The task is to find the strain along [010] under uniaxial stress at which SiGe3N4O2 (P1) has a minimum direct gap of 5.45 eV, within 0.01 eV. Calculations with PBE0@PBE, run in GPAW 26.7.0, provide the answer. The atomic positions and cell shapes were taken from PBE relaxations done beforehand. The available runs cover -1.6, -0.8, 0, +0.8 and +1.6 % and nothing in between.

We start at 0 % and obtain 5.35 eV. That is too low, and a single run does not show which way to go, so a second run follows at -0.8 %. It gives 5.40 eV. The last two results, joined by a straight line, suggest about -1.60 %. At -1.6 %, the nearest setting on offer, the value is 5.45 eV. This lies close enough to the target to end the search.